# Finding the share of As replaced by P at which TaAs (I4_1md) reaches a target density

Question: what share of As replaced by P gives TaAs (I4_1md) a density of 11.675 g/cm³, within 0.050 g/cm³? The runs below use PET-OMAD-S as implemented in UPET 0.3.1. Runs are available at 0, 25, 50, 75 and 100 % and at no other settings.

My first run is at 100 %. It gives 11.390 g/cm³. My first run used the setting at one end of the range, and its result came out too low. That leaves only settings on one side, so I ran 50 % next, which gives 11.937 g/cm³. A linear estimate from the two latest runs gives about 74 %. The closest setting I can use is 75 %. It gives 11.670 g/cm³. The value is close enough to 11.675 g/cm³, so I end the search after three runs.

For reference, I give the full list of runs in the order in which they were carried out.

```json
[
  {"share replaced (%)": 100, "density (g/cm³)": 11.390},
  {"share replaced (%)": 50, "density (g/cm³)": 11.937},
  {"share replaced (%)": 75, "density (g/cm³)": 11.670}
]
```